At what biaxial strain in the (100) plane does the mean nearest-neighbour distance of MgBe3O4 (I-42m) come to 1.6869 Å, within 0.0006 Å? To find out, calculations were run with r2SCAN in the unnamed code. Calculations are available only at the settings -1.5, -1, -0.5 and 0 %.

The search begins at 0 %, where the result is 1.6942 Å. It is established that stretching a crystal usually moves its atoms apart. Since the value so far is too high, the search moved to −0.5 %, where the calculation gave 1.6905 Å. A straight line fitted to the previous two runs crosses the target at about −0.99 %. The next calculation uses the closest available setting, −1 %, and yields 1.6868 Å. This meets the target of 1.6869 Å within the tolerance, and the search concludes after three runs.